We want a crystal among 10 crystals of space group I4/mmm whose mean nearest-neighbour distance is 2.6548 Å to within 0.0200 Å. Each candidate is calculated separately with r2SCAN+rVV10 in the unnamed plane-wave code. Known values of mean atomic mass for all candidates:

| candidate | mean atomic mass (u) |
|---|---|
| NbSi2 | 49.7 |
| V7Fe | 51.6 |
| Sr2TiO4 | 41.0 |
| Co2Pt3Si10 | 65.6 |
| Ti2Se2C | 53.1 |
| ZnPb2Cl6 | 76.9 |
| Pd3Sn | 109.5 |
| Li2Nb2ZnO7 | 31.4 |
| NiAuSn | 124.8 |
| Y2SeO2 | 57.8 |

Earlier calculations on crystals of space group I4/mmm show mean atomic masses and mean nearest-neighbour distances rising mostly together: a higher mean atomic mass tends to come with a larger mean nearest-neighbour distance. The search relies on this. For Sr2TiO4, the first candidate, the calculated mean nearest-neighbour distance is 2.1021 Å. The last result is below the target, so Pd3Sn follows, whose mean atomic mass of 109.5 u is higher. It yields 2.7859 Å. The result lies above the target. A crystal with a lower mean atomic mass comes next, ZnPb2Cl6 (76.9 u), and gives 2.6434 Å. With this result, the crystal fits the target of 2.6548 Å, and no further candidates are needed. The search took three runs.